Calculations with PBE in VASP 6.6.1 are run on one candidate at a time to find which of 16 crystals that contain titanium has a net spin moment per atom of 0.66 μB, within 0.02 μB.

The table sets out the mean nearest-neighbour distance of every candidate, as known from earlier calculations.

```
candidate              mean nearest-neighbour distance (Å)
Ti2NbVO8 (Cmm2)                                     1.9647
Ti3Mo (Fm-3m)                                       2.7801
Sr2TiMnO6 (P4/mmm)                                  2.0846
Ba2TiRuO6 (Fm-3m)                                   2.1783
TiVO4 (Pmmm)                                        1.9399
HfTi2NbO8 (C2/m)                                    2.0068
CaTi4O8 (R-3m)                                      2.0362
Ti6CrAlC4 (P-6m2)                                   2.2273
TiBrCl (Fddd)                                       2.7277
Ti2Ta2Co5Ni (P4/mmm)                                2.5652
HfTi2WO8 (P-4m2)                                    1.9836
TiAl2GaSb2As2 (P-4m2)                               2.5818
LiTi4TlO8 (F-43m)                                   2.0669
TiBr2 (fluorite)                                    2.8881
Ti2Co3Ag (R-3m)                                     2.5377
TiCuBi (P6_3/mmc)                                   2.7900
```

Earlier results suggest that, within crystals that contain titanium, the net spin moment per atom is mostly larger where the mean nearest-neighbour distance is larger. This informs the next choice.

1. The search starts with HfTi2NbO8, which gives 0.07 μB.
2. The result falls short, so a larger mean nearest-neighbour distance is tried: TiBr2, at 2.8881 Å, gives 0.67 μB.

Target met: TiBr2 gives 0.67 μB, after two runs in all.